The mean nearest-neighbour distance of GaAlN2 (P3m1) versus the biaxial strain in the (11-20) plane, and where it meets the target

Which biaxial strain in the (11-20) plane brings the mean nearest-neighbour distance of GaAlN2 (P3m1) to 1.901 Å, give or take 0.001 Å? The calculations below, done with CHGNet 0.3.0 in the chgnet package, settle it. Settings other than -2.4, -1.6, -0.8 and 0 % could not be run, so only those values are covered.

First try: 0 %, which gives 1.919 Å. So far the result is too high, and stretching a crystal usually moves its atoms apart. That points to −1.6 %, and running it gave 1.907 Å.

From a linear estimate through the last two runs, the target should be near −2.40 %. The closest available setting, −2.4 %, gives 1.901 Å. Close enough: the result is within tolerance, and three runs were needed in total.